Finding the strain along [001] under uniaxial stress that gives Er (fcc) the wanted uniaxial stress

We searched for the strain along [001] under uniaxial stress that brings the uniaxial stress of Er (fcc) to −0.154 GPa within 0.020 GPa, calculating each setting with PBEsol in VASP 6.6.1. Calculations are available only at -1.6, -0.8, +0.8 and +1.6 %, so the answer is limited to these settings.

The first run, at −0.8 %, gives −0.109 GPa. The value so far is too high, and since more stretching needs more tensile stress, the next run moved to −1.6 %, which gave −0.160 GPa. That is close enough to the target, −0.154 GPa, and the search stops here after two runs.